This search looks for the pressure that brings the density of GaSb (I-4m2) to 6.90 g/cm³, with a tolerance of 0.01 g/cm³, using r2SCAN calculations run in VASP. Only the settings 0, 0.5, 1 and 1.5 GPa were available for the runs.

The initial setting is 1.5 GPa, and it gives 6.95 g/cm³.

With the value too high, the choice of the next setting follows from the fact that pressure raises the density. Accordingly, 1 GPa is tried next, and it yields 6.90 g/cm³. This is within the tolerance of the target, so the search ends here.